**Target uniaxial stress for GaInSb2 (P3m1): a search over strain along [1-100] under uniaxial stress**

The aim is to find the strain along [1-100] under uniaxial stress at which GaInSb2 (P3m1) has a uniaxial stress of -1.70 GPa, to within 0.20 GPa. I use PBE in GPAW 26.7.0. The settings I can compute are limited to -3, -1.5, +1.5 and +3 %.

My first run is at -1.5 %. It gives -0.88 GPa. So far the result is too high. Because more stretching needs more tensile stress, the next run used -3 %. It gives -1.82 GPa. That is within the tolerance, so the search ends here. Exactly -1.70 GPa would lie at roughly -2.81 %, interpolating between runs.